The task is to find the pressure at which the mean nearest-neighbour distance of Na2Pb2I3Cl3 (P-4m2) reaches 3.07 Å, within 0.01 Å, using PBE calculations in Quantum ESPRESSO. Only the settings 0, 0.5, 1 and 2 GPa were available for the runs.

The first run, at 0.5 GPa, gives 3.12 Å. The value so far is too high. Since pressure usually brings the atoms closer together, the next setting is 2 GPa, which gives 3.07 Å. This is within the tolerance, and the search ends after two runs.